For MgZnO2 (P-4m2), which biaxial strain in the (100) plane gives a density of 4.167 g/cm³? A result within 0.010 g/cm³ counts. We find out with rigid-ion Morse in LAMMPS. Keep the available settings in mind. They are -1.2, 0, +1.2 and +2.4 %, and nothing in between.

The first try is at 0 %, and it gives 4.251 g/cm³. The last value was too high. Since stretching a crystal usually lowers its density, the right move is toward +1.2 %. The result there is 4.199 g/cm³. A straight line through the last two runs reaches the target at about +1.9 %. The nearest available setting is +2.4 %. It gives 4.143 g/cm³. Neither +1.2 % nor +2.4 % gives a result within the tolerance. These two settings sit next to each other, and 4.167 g/cm³ lies between what they give. So there is no setting left to try. The nearest result comes from +2.4 %: 4.143 g/cm³. Joining the two results with a straight line gives about +1.9 % for the target.